The question is this. At which pressure does the mean nearest-neighbour distance of SrMgH4 (Cmc2_1) reach 1.9476 Å, within 0.0030 Å? We answer it with calculations using PBE in the unnamed code. Runs can only be made at 0, 2, 4 and 6 GPa.

A first calculation at 0 GPa gives 2.0106 Å.

Here the result is too high. Since pressure usually brings the atoms closer together, we can tell where to look rather than guess. The next run uses 2 GPa, and it yields 1.9844 Å.

Following the straight line through the last two runs leads to about 4.8 GPa. So the next run is at 4 GPa, which yields 1.9633 Å.

Drawing a straight line through the last two results, we expect the target near 5.5 GPa. We run at 6 GPa, the closest setting available, and obtain 1.9459 Å.

The result lies within the tolerance, so no further runs are needed.